The goal is to find the pressure at which the volume per atom of Sc5C3N (P6_3mc) comes to 14.81 Å³, give or take 0.03 Å³. The tool for this is PBEsol, run in Quantum ESPRESSO. Runs were possible at a fixed set of values, namely 0, 1.5, 3 and 6 GPa.

We start at 0 GPa. The result is 15.17 Å³. So far the value is too high. Physics tells us that pressure lowers the volume per atom. That points the search toward 1.5 GPa. The run there gives 14.99 Å³. By a linear estimate, the target lies near 3.0 GPa. The next run uses the closest setting, 3 GPa. It returns 14.82 Å³. That is within the tolerance, so the search ends here.